**Strain along [001] under uniaxial stress as a handle on the minimum direct gap of ZrHfSiGeO8 (I-4)**

Let's find, for ZrHfSiGeO8 (I-4), the strain along [001] under uniaxial stress at which the minimum direct gap is 5.114 eV, allowing 0.005 eV either way. The calculations are done with r2SCAN in GPAW 26.7.0. Before any of these calculations, the crystal structures had been relaxed with PBEsol, which is another method. Here the choice is fixed in advance: a run is possible at -2.4, -1.6, -0.8 and 0 % and at no other setting.

Our first run is at 0 %, and it returns 5.145 eV. Look at where we started: an end of the range, and the value was already too high. Only one direction is left, so we go to -0.8 %, which gives 5.115 eV. So we are within the tolerance of the target and can stop here.